The biaxial strain in the (0001) plane that gives Zn2PCl (P3m1) a chosen density

At which biaxial strain in the (0001) plane does the density of Zn2PCl (P3m1) reach 3.556 g/cm³? A deviation of 0.005 g/cm³ is allowed. The runs use SevenNet-l3i5+D3(BJ) in SevenNet. The settings at which a calculation may be performed are restricted to 0, +1, +2 and +3 %.

The first run is at 0 %. It gives 3.634 g/cm³. So far the result was too high. It is known that stretching a crystal usually lowers its density. That pointed to +2 % as the next setting. The run gave 3.556 g/cm³. This is within the tolerance. The search ends here.